Tuning the transverse strain of Mo4Se5S3 (Pm) by strain along [100] under uniaxial stress

Task: find the strain along [100] under uniaxial stress at which the transverse strain of Mo4Se5S3 (Pm) reaches 0.18 %, within 0.02 %. Calculations with PBE+D3(BJ) in VASP answer this. At -1, -0.5, +0.5 and +1 % a run is possible, and at no other setting.

At +0.5 %, the first result is -0.09 %. Because a crystal that is stretched in one direction usually shrinks across it, a value that is too low calls for a move toward -1 %. There the result is 0.19 %. That is within the tolerance of the target, so the search ends.